Which of 12 films with (0001) faces has a surface energy of 1.42 J/m², within 0.06 J/m²? Calculations with MEAM in LAMMPS 22 Jul 2025 answer this, one candidate at a time. Previous calculations have already established the mean nearest-neighbour distance of the candidates, and these values are listed here.

```
candidate    crystal structure    film  mean nearest-neighbour distance (Å)
Al(0001)                   hcp  11.7 Å                               2.8326
FeCo2(0001)          CdI2 type  18.5 Å                               2.4942
CoNi3(0001)           P6_3/mmc   6.0 Å                               2.4644
Pb(0001)                   hcp  11.7 Å                               3.4132
TiNi3(0001)           P6_3/mmc  10.3 Å                               2.5055
Cu(0001)                   hcp   4.1 Å                               2.4706
CoNi2(0001)          CdI2 type   6.0 Å                               2.4536
Co(0001)                   hcp   6.0 Å                               2.4550
LiMg2(0001)           P6_3/mmc  22.7 Å                               3.0098
Ag(0001)              P6_3/mmc   4.8 Å                               2.7975
Pd(0001)              P6_3/mmc   6.8 Å                               2.7397
Fe2Ni(0001)          CdI2 type  12.1 Å                               2.4119
```

Earlier results for films with (0001) faces show that those with a larger mean nearest-neighbour distance mostly have a lower surface energy. This guides the choice among the candidates.

Taking CoNi3(0001) as the first candidate, we obtain a surface energy of 1.61 J/m². This is too high, so a crystal with a larger mean nearest-neighbour distance comes next: TiNi3(0001), whose mean nearest-neighbour distance is 2.5055 Å. It gives 2.10 J/m². Contrary to the rule of thumb, TiNi3(0001) takes the result further from the target, which shows that the mean nearest-neighbour distance is not the only factor at work. We continue the search all the same. Being too high, this points towards a larger mean nearest-neighbour distance. The candidate Al(0001), with a mean nearest-neighbour distance of 2.8326 Å, gives 0.55 J/m². Joining the last two results by a straight line suggests a mean nearest-neighbour distance of about 2.6490 Å for the target. Among the crystals not yet calculated, Pd(0001), with 2.7397 Å, lies nearest, and its result is 1.40 J/m². This is the crystal that was sought, and the search ends here.